### Which of the crystals that contain sulfur reaches a given minimum direct gap

Among 8 crystals that contain sulfur, we look for one with a minimum direct gap of 1.5 eV within 0.1 eV, calculating the minimum direct gap with rev-vdW-DF2 in VASP for one candidate at a time.

The following table shows the mean nearest-neighbour distance of each candidate, taken from earlier calculations.

| candidate | mean nearest-neighbour distance (Å) |
|---|---|
| Sn8TeSe5S2 (Pm) | 2.756 |
| Pt2Sn2SeS7 (P3m1) | 2.510 |
| GeSb2S4 (R3m) | 2.661 |
| GeSnS2 (P4/nmm) | 2.651 |
| WMoSeS3 (Cm) | 2.431 |
| W2Se3S (P-6m2) | 2.514 |
| VReW2S8 (Imm2) | 2.384 |
| Mo2Te3S (P3m1) | 2.632 |

Earlier results establish a rule that holds for crystals that contain sulfur: as the mean nearest-neighbour distance rises, the minimum direct gap mostly falls. This rule steers the search.

We begin with Mo2Te3S, which gives 0.6 eV.

We continue with WMoSeS3, whose mean nearest-neighbour distance is smaller at 2.431 Å, because the last result is too low. This yields 1.5 eV.

With this value within the tolerance, the search has found its crystal after two runs.